Al2In3AsN4 (R3m): determination of the share of N replaced by P that yields a target mean nearest-neighbour distance

The target is a mean nearest-neighbour distance of 2.04 Å for Al2In3AsN4 (R3m), with an accepted deviation of 0.02 Å. The required share of N replaced by P is found from a series of PET-OMAD-S calculations in UPET 0.3.1. No setting other than 0, 25, 50, 87.5 and 100 % can be used in a run.

Starting at 87.5 %, the first result is 2.37 Å. The result is too high, and one run does not show which way the setting should be changed. A second run is therefore made at 25 %, giving 2.12 Å. The last two runs are joined by a straight line, which meets the target at roughly 5 %. A run at 0 %, the nearest available setting, yields 2.05 Å. The target is thereby met within the tolerance, so no further runs are made.

For reference, all runs are tabulated below in order of execution.

| share replaced (%) | mean nearest-neighbour distance (Å) |
|---|---|
| 87.5 | 2.37 |
| 25 | 2.12 |
| 0 | 2.05 |